For Zr2Al4C5 (R-3m), we looked for the biaxial strain in the (0001) plane at which the density was 4.39 g/cm³, give or take 0.01 g/cm³. We ran PBEsol in VASP 6.6.1 at one setting after another. We could only run calculations at -1.5, -0.75, 0, +0.75 and +1.5 %, so we limited the search to these settings.

Our first run was at 0 %. It gave 4.45 g/cm³. At this point the value was too high. We knew that stretching a crystal usually lowers its density, so we chose +1.5 % as the next setting, on the side that this pointed to. It gave 4.34 g/cm³. We drew a straight line through the last two results. It crossed the target at about +0.82 %, so we ran the nearest available setting, +0.75 %, and got 4.39 g/cm³. That was close enough, and the search ended here.